The question was at which pressure the mean nearest-neighbour distance of InBi3S6 (R3m) comes to 2.7352 Å, within 0.0009 Å. I answered it by calculations with rev-vdW-DF2 in VASP. Only the settings 0, 0.5, 1 and 1.5 GPa can be run, and no values in between.

The first run, at 0 GPa, gave 2.7380 Å.

With the result too high, I relied on the fact that pressure usually brings the atoms closer together. That points towards 0.5 GPa, which gave 2.7335 Å.

I was not able to find a setting that reaches the target. The results for 0 GPa and 0.5 GPa, which are adjacent among the available settings, bracket 2.7352 Å without either being within the tolerance. The closest result is that of 0.5 GPa, 2.7335 Å. On a straight line between the two, the target would be reached at about 0.31 GPa.